Finding the strain along [100] under uniaxial stress that gives Al3GaIn2N6 (Cm) a target minimum direct gap

Target: a minimum direct gap of 1.73 eV for Al3GaIn2N6 (Cm), within 0.01 eV. The strain along [100] under uniaxial stress is varied in PBE+D3(BJ) runs with CP2K. Structures come from an earlier relaxation with PBEsol. We can run at -2.4, -1.2, 0, +1.2 and +2.4 % only.

Starting at −1.2 % gives 1.70 eV. Too low. One run gives no direction, so the second is at −2.4 %, giving 1.73 eV. This meets the target of 1.73 eV within tolerance, and no further runs are needed.